The question is this. At which pressure does the lattice parameter b of Ti2FeSe2S2 (C2/m) reach 3.3340 Å, within 0.0090 Å? Calculations with PBE in CP2K will answer it. The choice of setting is limited. A run can be made at 0, 5, 10 and 20 GPa only.

The search starts at 0 GPa, which gives 3.4291 Å. So far the result is too high. It is known that pressure usually shortens the lattice parameters. The search therefore moves to 5 GPa. The value there is 3.3758 Å. A straight line through the two latest results suggests about 8.9 GPa. Since 10 GPa is the nearest setting, we run there. It gives 3.3309 Å. This lies within the tolerance of the target, so the search ends.

For reference, the runs are listed below in the order in which they were made.

| pressure (GPa) | b (Å) |
|---|---|
| 0 | 3.4291 |
| 5 | 3.3758 |
| 10 | 3.3309 |